Which of 10 crystals that contain zinc has a formation energy of -0.949 eV/atom, within 0.050 eV/atom? We calculate the formation energy one candidate at a time with PBE in SIESTA 5.4.2. The mean atomic mass of each candidate is known beforehand and is shown below.

```
candidate      structure  mean atomic mass (u)
Zn4SnO5             Imm2                  46.0
MgZn3TeSe2S           Pm                  67.3
Ti2Zn3Rh3           Fmmm                  75.1
Zn2SnO3             P3m1                  49.6
Zn5PbSe6            P3m1                  84.0
ZnPt3         Cu3Au type                 162.7
TaZn2        cubic Laves                 103.9
MgZn2CdS4             Pm                  49.5
ZnPd              P4/mmm                  85.9
Zn3Ag              P-6m2                  76.0
```

Past results for crystals that contain zinc point the way: a higher mean atomic mass has mostly come with a higher formation energy, and the choice follows from that. To start, we calculate Zn3Ag and get -0.022 eV/atom. The result is too high, so the next mean atomic mass should be lower. MgZn2CdS4 has 49.5 u. It gives -0.937 eV/atom. This crystal meets the requirement, which finishes the search after two runs.